Target: a mean nearest-neighbour distance of 1.8567 Å for ThB12 (Fm-3m), within 0.0020 Å. The setting to vary is the biaxial strain in the (111) plane. All runs use r2SCAN in VASP. The search is limited to -1.2, 0, +1.2 and +2.4 %. Runs cannot be made at any other setting.

First run: at 0 %, the value is 1.8312 Å.

So far the result is too low. Since stretching a crystal usually moves its atoms apart, the search moves to +2.4 %. That run gives 1.8574 Å.

That is close enough to 1.8567 Å. No further runs are needed.

Interpolation between the runs puts exactly 1.8567 Å at about +2.34 %.